Among 14 crystals of space group Im-3m, the question is which has a density of 19.215 g/cm³, within 0.500 g/cm³. To answer it, candidates are calculated in turn with r2SCAN in the unnamed code. The mean atomic mass of each candidate is already known and is listed in the table below.

| candidate | mean atomic mass (u) |
|---|---|
| InSb7 | 120.9 |
| Li4MgHg3 | 81.7 |
| W3MoO12 | 52.5 |
| K4I3Cl | 71.6 |
| Sc4Co7Ge6 | 60.5 |
| Ta3In5 | 139.6 |
| Au3W5 | 188.8 |
| Al4CoRu3 | 58.8 |
| TiW7 | 166.8 |
| Y3ScCu4 | 70.7 |
| TaAu7 | 195.0 |
| Al4Co3Ru | 48.2 |
| Al4NiRu3 | 58.7 |
| Ba3CaTi4O12 | 41.8 |

Earlier data on crystals of space group Im-3m show a tendency that helps here. Those with a higher mean atomic mass mostly also have a higher density, and the next candidate is chosen accordingly.

The first candidate is TiW7, with a density of 17.495 g/cm³. Since the result lies below the target, we turn to a crystal with a higher mean atomic mass. This is Au3W5, at 188.8 u, and it gives 19.168 g/cm³. The search ends with this crystal, after two runs.